Using r2SCAN in the unnamed plane-wave code, we look for the pressure that brings the density of Ti3VSi2Ge2 (Pmmm) to 5.870 g/cm³, within 0.020 g/cm³. Calculations are available at 0, 4, 8 and 12 GPa and at no other settings.

A first calculation at 0 GPa yields 5.550 g/cm³. To correct a value that is too low, we use the fact that pressure raises the density. This leads to 8 GPa, and the run gives 5.868 g/cm³. That is close enough to 5.870 g/cm³, and no further runs are needed.